The task is to find the share of Se replaced by S at which SnSe2 (I-42d) has a band gap of 2.29 eV, within 0.03 eV. Each trial is an HSE06 calculation in the unnamed code. Before these calculations were made, each structure was relaxed using r2SCAN. We are restricted to the settings 0, 25, 50, 75 and 100 %, since runs are possible at these and at no others.

The opening run is made at 50 %, and it returns 2.55 eV. Too high so far. To learn which way the value moves, we add a run at 25 %, which yields 2.34 eV. Not far enough yet, although the direction is right. A run further on, at 0 %, returns 2.19 eV. Between 0 % and 25 % there are no further settings, and although their results straddle 2.29 eV, neither is close enough. We report 25 % as the closest, at 2.34 eV. Drawing a straight line between the two results, the target would be met at about 17 %.